This search looks for the pressure that gives SrHfTi2O6 (R32) a mean nearest-neighbour distance of 2.0222 Å, with a tolerance of 0.0005 Å. All runs use SevenNet-0 in SevenNet. Runs are available only at 0, 1.5, 3 and 6 GPa.

The first run, at 0 GPa, gives 2.0322 Å. So far the value was too high. The next setting, 1.5 GPa, lies on the side indicated by the fact that pressure usually brings the atoms closer together. Its result was 2.0297 Å. A straight line through the last two runs reaches the target at about 6.0 GPa. The nearest available setting, 6 GPa, gives 2.0223 Å. The value is close enough to the target, so no further run is needed. The search took three runs.